The question was which of 9 crystals of space group C2/m has an effective electron mass of 0.319 mₑ, within 0.040 mₑ. I calculated the effective electron mass one candidate at a time with GLLB-SC in GPAW. The crystal structures were relaxed with r2SCAN before these calculations. I have listed the minimum direct gap for every candidate below, as known from earlier calculations.

```
candidate  minimum direct gap (eV)
Sc3AlN4                      1.755
AlIn3N4                      1.910
HfO2                         8.412
ZrSi3O8                      6.101
ZrSi2GeO8                    5.883
Ge3SnO8                      3.219
Si3SnO8                      6.093
SiGe3O8                      4.457
ZrHfSn2S8                    1.327
```

For crystals of space group C2/m, previous results suggest that the minimum direct gap and the effective electron mass mostly rise together. Candidates with a larger minimum direct gap should therefore have a larger effective electron mass, and I chose on that basis.

1. Starting with AlIn3N4, I got an effective electron mass of 0.140 mₑ.
2. Too low, so I picked Ge3SnO8, whose minimum direct gap of 3.219 eV is larger. Its result was 0.264 mₑ.
3. Drawing a straight line through the last two points suggests a minimum direct gap of roughly 3.800 eV. The closest remaining candidate is SiGe3O8, at 4.457 eV, which gave 0.337 mₑ.

Since this is within the tolerance, this crystal is the answer, found after three runs.